We calculate the ionisation energy of 10 films that contain aluminium with WC in SIESTA, one candidate at a time, until one comes within 0.06 eV of 5.00 eV. The geometries going into these calculations come from a prior relaxation with r2SCAN.

For reference, the candidates and their band gaps from earlier calculations are:

```
candidate           crystal structure    film  band gap (eV)
AlGa2As3(11-20)                  P3m1   8.0 Å          1.099
Al2GaSb3(11-20)                  P3m1   8.7 Å          0.750
Al3GaIn2As3P3(010)                 Cm  12.1 Å          1.147
Al3GaO6(11-20)                    R-3   9.8 Å          3.408
GaAlN2(11-20)                    P3m1   4.7 Å          1.603
AlGaInAs3(010)                   Imm2   8.2 Å          1.068
AlInO3(11-20)                     R3c   5.2 Å          1.643
AlIn2SbAs2(100)                  Imm2   4.3 Å          1.433
YAlO3(11-20)                     R-3c  10.5 Å          4.146
Al3AsPN(11-20)                   P3m1   3.7 Å          1.654
```

Among films that contain aluminium, a larger band gap has mostly gone with a higher ionisation energy in earlier results, and the search uses this to choose candidates. For Al2GaSb3(11-20), the first candidate, we get 4.67 eV. The result is below the target. Next is Al3GaIn2As3P3(010), whose band gap is larger at 1.147 eV, and it comes out at 5.11 eV. The last two results, joined by a straight line, point to a band gap near 1.048 eV. Running AlGaInAs3(010), whose band gap of 1.068 eV is the nearest among those left, gives 4.99 eV. This is the crystal we were looking for, and the search ends here.